In this exercise, the biaxial strain in its plane is varied until the minimum direct gap of CaH2O2 (single layer) equals 4.440 eV within 0.006 eV. The values are calculated with LDA using GPAW. All structures entered the calculations in the form obtained from an earlier relaxation with PBE. Calculations are available only at the following settings: 0, +0.75, +1.5 and +3 %.

A first calculation at 0 % gives a value of 4.494 eV. The first run was made at the extreme setting, and the value obtained is too high. Only settings on one side remain, so +0.75 % is taken next. It gives 4.468 eV. From a linear estimate based on the last two runs, the target should be reached at about +1.56 %. The run at +1.5 %, the nearest possible setting, gives 4.441 eV. The result therefore meets the target within the tolerance. In total, three runs were needed.